For MoSnSe2S2 (P3m1), the aim is a volume per atom of 20.51 Å³, within 0.02 Å³, and the biaxial strain in the (0001) plane needed for it is sought through calculations with LDA in CP2K. Runs could be performed at -0.8, 0, +0.8 and +1.6 % and at no other settings.

At 0 %, the first run yields 20.20 Å³. The value so far was too low. Since stretching a crystal usually gives it more volume, the next run moved to +1.6 %, which gave 20.50 Å³. The result falls within the tolerance, which concluded the search.